# Thickness of a film with (11-20) faces as a handle on the mean nearest-neighbour distance of TaNb2N3 (P-6m2)

The goal is a mean nearest-neighbour distance of 2.0944 Å, within 0.0030 Å, for TaNb2N3 (P-6m2). The setting to adjust is the thickness of a film with (11-20) faces, and each run uses r2SCAN in the unnamed code. Keep in mind that calculations are possible at 4.4, 5.9, 7.3 and 8.8 Å only.

At 8.8 Å, the first run gives 2.1474 Å.

Since the starting setting was an extreme one and its result came out too high, the search can only move in one direction. Trying 7.3 Å gives 2.1363 Å.

Right direction, but not far enough yet. A run at 5.9 Å gives 2.1058 Å.

Continuing in the same direction, a run at 4.4 Å yields 2.0925 Å.

This result lies within the tolerance, and the search ends here.